Picking a crystal from crystals of space group P4/mmm by its mean nearest-neighbour distance

Target: a mean nearest-neighbour distance of 2.063 Å, with a tolerance of 0.030 Å. Candidates: 12 crystals of space group P4/mmm. Each is calculated in turn with PBEsol in VASP 6.6.1. The mean atomic mass of each candidate is already known and listed below:

```
candidate   mean atomic mass (u)
AlCu2Rh                       64
ZrAl2PbO6                     45
Pb4TeSe2S                    143
NaNb4O5F                      45
ZrZn2In                       84
KSn2PCl6                      52
Rb2LiBiCl6                    60
Fe3Co2Ni                      57
Cs2CuSbBr6                    93
La2ScNiO6                     48
Ti2ZnPt                       89
TiAlN2                        26
```

For crystals of space group P4/mmm, earlier results show that the mean nearest-neighbour distance is mostly larger where the mean atomic mass is higher. We let this guide the search. First up is Pb4TeSe2S, which gives 2.998 Å. That result is too high, so a crystal with a lower mean atomic mass comes next: AlCu2Rh, whose mean atomic mass is 64 u. It gives 2.526 Å. The value is above the target. A lower mean atomic mass is therefore sought, and TiAlN2 (26 u) is calculated next, giving 2.064 Å. At 2.064 Å, the result for TiAlN2 meets the target of 2.063 Å. In total we needed three runs.